# Which of the crystals of four elements has the desired mean nearest-neighbour distance?

Among 15 crystals of four elements, the search is for a crystal with a mean nearest-neighbour distance of 2.631 Å, allowing 0.020 Å. Each candidate's mean nearest-neighbour distance is computed in turn with PBEsol in VASP 6.6.1. As a guide, the following table gives the mean atomic mass of each crystal, already known.

```
candidate            mean atomic mass (u)
Zr2HfRuN2 (Amm2)                       82
Li2WGeSe6 (R3)                         74
CsRbPb2F6 (P4/mmm)                     75
Ca6GeSnO2 (Fm-3m)                      46
MgZnCdO3 (P1)                          42
Sr2TiIrO6 (P4/mmm)                     51
Cd4SiSnO8 (P2/m)                       52
SrCa3Zn2N4 (Amm2)                      39
ScAl2In3N6 (P31m)                      44
In3Ni2Au2Sn3 (P3m1)                   121
PdPt7Si7Ge (P1)                       109
Ni3PdSi3Ge (Pm)                        55
Ga6As3PN2 (P1)                         59
Cs2Pb2H3Br3 (Pmm2)                     92
GaIn3Bi3As (Pmm2)                     140
```

The choice of candidates is guided by a trend seen in earlier results for crystals of four elements, in which a higher mean atomic mass is mostly accompanied by a larger mean nearest-neighbour distance. The first calculation, for CsRbPb2F6, yields 2.575 Å. The result falls short of the target, and the search turns to a higher mean atomic mass. The choice is Zr2HfRuN2, at 82 u, which yields 2.138 Å. Here the rule of thumb fails: Zr2HfRuN2 moves the result away from the target, showing that the mean atomic mass does not tell the whole story. The search carries on. Since the value is too low, the next candidate should have a higher mean atomic mass. GaIn3Bi3As, with 140 u, gives 2.765 Å. Linear estimation gives a mean atomic mass of about 128 u for the target. Among the candidates left, In3Ni2Au2Sn3 lies nearest at 121 u, and its result is 2.630 Å. This crystal is therefore the one sought, and the search ends here.